## Setting the thickness of a film with (11-20) faces for a given density of states near the Fermi level of TiW2 (CdI2 type)

For TiW2 (CdI2 type), the thickness of a film with (11-20) faces is to be found at which the density of states near the Fermi level comes to 1.15 states/eV per atom, with a tolerance of 0.02 states/eV per atom. The runs are done with PBEsol in Quantum ESPRESSO. Runs may be carried out at 4.4, 6.7, 8.9 and 11.1 Å, and at no other settings.

The first run is made at 4.4 Å, and 1.41 states/eV per atom is obtained. Too high a value was returned by the first run, made at an extreme setting. This left settings on a single side, of which 8.9 Å was taken next. It gave 1.06 states/eV per atom. As the target is bracketed by 4.4 Å and 8.9 Å, the run at 6.7 Å is made next. It gives 1.15 states/eV per atom. Since the tolerance is satisfied, the search stops at this point, after three runs.